At which pressure does the minimum direct gap of BiSbTe3 (R3m) come to 0.201 eV, to within 0.005 eV? This is answered here by HSEsol calculations using VASP. The geometries used here had been relaxed with PBE+D3(BJ). The available settings are restricted to 0, 1.5, 3 and 4.5 GPa.

Starting at 0 GPa, the calculation yields 0.258 eV. The first run was made at an extreme of the available settings, and the value obtained was too high. Only the settings on one side therefore remain, and 3 GPa is taken next. It gives 0.201 eV. The target of 0.201 eV is thus reached within the tolerance, and the search ends here.